# Crystals of three elements: locating a target band gap

Exercise: which of 12 crystals of three elements has a band gap of 0.91 eV, within 0.20 eV? The band gap is calculated one candidate at a time with G0W0@PBEsol in VASP. Before the calculations, each structure was relaxed using PBEsol.

Known values of the mean atomic mass for the candidates are as follows.

\begin{tabular}{lrr}
\hline
candidate & structure & mean atomic mass (u) \\
\hline
NaLi3F4 & Pm-3m & 15.0 \\
MgZnO2 & P3m1 & 30.4 \\
ZrHf3O8 & Amm2 & 62.9 \\
LiCdP & half-Heusler & 50.1 \\
Ge3SnO8 & P2 & 38.7 \\
ScTaO4 & Pc & 48.3 \\
NaPt2S3 & R-3m & 84.9 \\
ZrRuN2 & R-3m & 55.1 \\
VFeSb & half-Heusler & 76.2 \\
YVO4 & I4\_1/a & 34.0 \\
Si3GeO8 & C2/m & 23.7 \\
BaMg2As2 & P-3m1 & 67.2 \\
\hline
\end{tabular}

For crystals of three elements, earlier results indicate that the band gap is mostly smaller where the mean atomic mass is higher. The choice of candidates follows this trend.

The first candidate is YVO4. Its band gap comes out as 4.76 eV.

The value exceeds the target, so the choice moves to a higher mean atomic mass. ZrRuN2 (55.1 u) gives 0.91 eV.

The condition is satisfied, and the search is complete after two runs.